Calculations with bond-order in LAMMPS were used to find the share of Te replaced by Se that brought the maximum zone-centre vibration frequency of CdTe (zinc blende) to 213.30 cm⁻¹, within 3.00 cm⁻¹. Runs were possible only at 0, 25, 50, 75 and 100 %.

A first calculation at 75 % gave 223.19 cm⁻¹. Too high. With only one point the direction was not known, so a second run followed at 25 %, giving 204.39 cm⁻¹.

Fitting a straight line to the last two runs gave about 49 %. The closest setting on hand, 50 %, was run next and gave 218.42 cm⁻¹. Neither 25 % nor 50 % gave a result within the tolerance, although the target of 213.30 cm⁻¹ fell between them and no setting lay between the two. The nearest result was 218.42 cm⁻¹, from 50 %. Interpolating linearly between them gave an estimate of about 41 %.